### Finding a target mean nearest-neighbour distance among crystals of two elements

This search goes through 12 crystals of two elements to find one with a mean nearest-neighbour distance of 2.30 Å within 0.02 Å. Candidates are calculated one by one using r2SCAN+D4 in VASP 6.6.1. The table below lists the mean atomic mass of each candidate, which is already known.

| candidate | structure | mean atomic mass (u) |
|---|---|---|
| SiS2 | CdI2 type | 31 |
| MgS | zinc blende | 28 |
| CaTl | CsCl type | 122 |
| TmAs | rock salt | 122 |
| HgSb | Pbca | 161 |
| LuN | rock salt | 94 |
| InSe | zinc blende | 97 |
| TeSe3 | R-3c | 91 |
| ZnTe | zinc blende | 96 |
| MgTe | wurtzite | 76 |
| KN3 | R-3m | 20 |
| BiS2 | Pa-3 | 91 |

Within crystals of two elements, earlier results link the two properties. Crystals with a higher mean atomic mass mostly have a larger mean nearest-neighbour distance, and we pick the next candidate with this in mind. The search begins with InSe. Its mean nearest-neighbour distance is 2.81 Å. The value is above the target, so we go to a lower mean atomic mass. SiS2, with 31 u, gives 2.30 Å. This is the one we were looking for, found after two runs.